### Candidates from crystals of space group P3m1 with a target Young's modulus

Candidates: 13 crystals of space group P3m1. Target: a Young's modulus of 178 GPa, within 8 GPa. Method PBEsol, code GPAW 26.7.0, one candidate per run. Candidates and their volume per atom, from prior calculations:

```json
[
  {"candidate": "TaNbMo", "volume per atom (Å³)": 16.72},
  {"candidate": "Zn3HgSeS3", "volume per atom (Å³)": 21.45},
  {"candidate": "Cu2BrCl", "volume per atom (Å³)": 20.36},
  {"candidate": "VSiC2", "volume per atom (Å³)": 10.85},
  {"candidate": "Zn2HgTe2S", "volume per atom (Å³)": 27.00},
  {"candidate": "LiInS2", "volume per atom (Å³)": 22.48},
  {"candidate": "HfWC", "volume per atom (Å³)": 13.82},
  {"candidate": "LiGaS2", "volume per atom (Å³)": 20.04},
  {"candidate": "MgHg2S3", "volume per atom (Å³)": 24.55},
  {"candidate": "Cd2Hg2SeS3", "volume per atom (Å³)": 25.94},
  {"candidate": "MgZn2Se3", "volume per atom (Å³)": 23.58},
  {"candidate": "LiAlS2", "volume per atom (Å³)": 19.66},
  {"candidate": "Cd2HgTe2S", "volume per atom (Å³)": 30.89}
]
```

Among crystals of space group P3m1, a larger volume per atom mostly goes with a lower Young's modulus, according to earlier results. The search uses this.

The first candidate is HfWC, with a calculated Young's modulus of 302 GPa. To bring the value down, Zn3HgSeS3 is taken next, with a larger volume per atom of 21.45 Å³. It gives 69 GPa. Joining the last two results by a straight line, the target corresponds to a volume per atom near 17.88 Å³. Next is TaNbMo, at 16.72 Å³, giving 177 GPa. The target value 178 GPa is met by this crystal, and the search stops.